For In2SbP (P3m1), the lattice parameter c is to be brought to 7.256 Å, within 0.005 Å, by varying the share of P replaced by As. Calculations with PET-OMAD-S in UPET supply the values. Calculations are available only at 0, 25, 50, 75 and 100 %.

The search begins at 100 %, which gives 7.340 Å. A value too high at the extreme setting leaves settings on one side only. Of these, 50 % comes next. Its result is 7.283 Å. The last two runs, joined by a straight line, meet the target near 26 %. Of the available settings, 25 % is closest. It gives 7.259 Å. The search ends here, after three runs. The result is within the tolerance.